# Which pressure gives SrPbP (P-6m2) the wanted mean nearest-neighbour distance

This entry records a search over pressure for SrPbP (P-6m2). The target is a mean nearest-neighbour distance of 3.023 Å, within 0.005 Å, and each run is a PBE calculation in Quantum ESPRESSO 7.5. The available runs cover 0, 2, 4 and 6 GPa and nothing in between.

My first calculation is at 0 GPa. It gives 3.066 Å.

With the value too high, I used what is known from physics: pressure usually brings the atoms closer together. That pointed me to 2 GPa, and the run gave 3.025 Å.

This lies close enough to the target of 3.023 Å, and I stopped after two runs.